Matching a target formation energy within a set of crystals of space group I-42m that contain sulfur

Among 8 crystals of space group I-42m that contain sulfur, we look for one with a formation energy of -0.371 eV/atom, within 0.020 eV/atom, calculating the formation energy with LDA in VASP 6.6.1 for one candidate at a time. For reference, the table below lists the mean nearest-neighbour distance of each candidate, taken from earlier calculations.

\begin{tabular}{lr}
\hline
candidate & mean nearest-neighbour distance (Å) \\
\hline
ZrZnCu2S4 & 2.283 \\
Li3PS4 & 2.172 \\
Cu2ZnSnS4 & 2.280 \\
ZnCu2PbS4 & 2.297 \\
ZnCu2SiS4 & 2.191 \\
NaAg2SbS4 & 2.439 \\
NaAg2AsS4 & 2.330 \\
Zn2GeS4 & 2.242 \\
\hline
\end{tabular}

In earlier results for crystals of space group I-42m that contain sulfur, candidates with a larger mean nearest-neighbour distance mostly also had a higher formation energy, so we let the mean nearest-neighbour distance steer the search.

The first candidate is ZnCu2SiS4, with a formation energy of -0.674 eV/atom. Since the value is too low, the next candidate should have a larger mean nearest-neighbour distance. We chose ZnCu2PbS4, with 2.297 Å, and found -0.458 eV/atom. A linear estimate from the two latest results points to a mean nearest-neighbour distance around 2.340 Å, and NaAg2AsS4 (2.330 Å) is the nearest candidate still left. It gives -0.372 eV/atom. This is close enough to -0.371 eV/atom to satisfy the tolerance, and we take this crystal as the result.